This brief records a search for the pressure that brings the lattice parameter c of CoNiTe2 (P-3m1) to 5.2064 Å, to within 0.0100 Å, using PBE as implemented in VASP. The runs were restricted to 0, 5, 10 and 20 GPa, and no other settings can be evaluated.

A first calculation is made at 0 GPa, with the result 5.2887 Å. At this stage the result is too high. It is known that pressure usually shortens the lattice parameters. The search therefore moves to 5 GPa, where the value is 5.2077 Å. This lies within the tolerance, and the search ends here.